Finding the biaxial strain in the (001) plane that gives CdF2 (fluorite) the wanted minimum direct gap

We want to find the biaxial strain in the (001) plane at which CdF2 (fluorite) has a minimum direct gap of 3.31 eV, give or take 0.01 eV. To find it, we run PBEsol in GPAW. Runs exist for 0, +0.75, +1.5 and +2.25 %. Those are the only settings we can pick from.

Our first setting is +2.25 %, and it gives 3.27 eV. So the opening run was at the edge of the range, and it gave too low a value. There is no room to go further out, which means every remaining candidate is on one side. We take +1.5 % next and get 3.31 eV. That meets the target of 3.31 eV within the tolerance. The search took two runs in total.